We searched 8 crystals of space group Cm for a volume per atom of 13.636 Å³ (within 0.600 Å³). The volume per atom of each candidate was computed in turn with PBE in Quantum ESPRESSO. The table below gives the mean atomic mass of each candidate, which is known beforehand.

```
candidate	mean atomic mass (u)
CuAg2TeS3I	78.7
Sc4AlInN6	33.8
Sc3NiBC3	30.1
CuAg2TeS3Br	72.9
ZnCdSe2	83.9
Al2InN3	35.1
CuAg2TeS3Cl	67.3
MgCd7Te5Se3	105.4
```

For crystals of space group Cm, earlier results indicate that the volume per atom is mostly larger where the mean atomic mass is higher. We rely on this when choosing candidates.

1. First in line is CuAg2TeS3Cl. Its volume per atom is 23.952 Å³.
2. To bring the result down, we pick a crystal with a lower mean atomic mass, namely Sc4AlInN6 (33.8 u), and obtain 11.265 Å³.
3. A linear estimate from the two latest results points to a mean atomic mass around 40.1 u, and Al2InN3 (35.1 u) is the nearest candidate still left. It gives 12.258 Å³.

In short, the search comes up empty. Judging by the results so far and the rule we followed, the wanted crystal should have a mean atomic mass between 35.1 u and 67.3 u, but the candidates not yet computed all lie outside this range. The closest value we obtained was 12.258 Å³, for Al2InN3.